Which pressure brings the lattice parameter a of CsKICl (P4/mmm) to a set value?

For CsKICl (P4/mmm), find the pressure that gives a lattice parameter a of 5.0149 Å, to within 0.0100 Å. You compute each setting with PBEsol in VASP. Only the settings 0, 0.5, 1 and 2 GPa are available for runs.

The first run, at 0 GPa, gives 5.1420 Å. The current value is too high. From physics we know that pressure usually shortens the lattice parameters, so 1 GPa is the sensible next choice. It yields 5.0144 Å. This lies within the tolerance, so the search stops.